I searched 10 crystals that contain magnesium for an electronic permittivity of 3.48, allowing 0.06 either way, calculating one candidate at a time with r2SCAN in the unnamed code. Here are the candidates with their band gap, as found in earlier calculations:

```
candidate           band gap (eV)
Na2MgC2O6 (R-3)             5.281
Mg2ZnHgS4 (I-42m)           2.186
Mg2AlAgSe4 (I-42m)          2.379
MgS (P3m1)                  4.136
Mg2SiGeN4 (Pc)              4.058
MgSiAs2 (I-42d)             1.526
MgCd5S6 (Cm)                1.890
Mg2SnO4 (spinel)            2.728
MgS (rock salt)             3.463
Mg3ZnSe4 (P-43m)            2.805
```

I chose candidates using a trend from earlier results for crystals that contain magnesium. Within this group, a larger band gap is mostly accompanied by a lower electronic permittivity.

First I calculated MgCd5S6 and got 5.12. The value lies above the target, so I went on to Mg2SnO4, whose band gap is larger (2.728 eV). It gave 3.51. Since this result is within the tolerance, I stopped here. This is the crystal the search was for.